# The biaxial strain in the (111) plane at which Nb3Si (Pm-3n) attains a given extinction coefficient at 589 nm

At what biaxial strain in the (111) plane does the extinction coefficient at 589 nm of Nb3Si (Pm-3n) come to 3.52, within 0.01? This is settled by calculations with r2SCAN in VASP 6.6.1. Runs could be performed at -2.4, -1.2, 0, +1.2 and +2.4 % and at no other settings.

The initial run at +1.2 % yields 3.58.

The value is too high, but one run cannot show the direction. A second run at 0 % gives 3.57.

The step moved toward the target without reaching it. Going further, to -2.4 %, gives 3.49.

Drawn through the last two runs, a straight line meets the target at about -1.5 %. The next run is at -1.2 %, the nearest setting, and gives 3.53.

This falls within the tolerance, which concludes the search.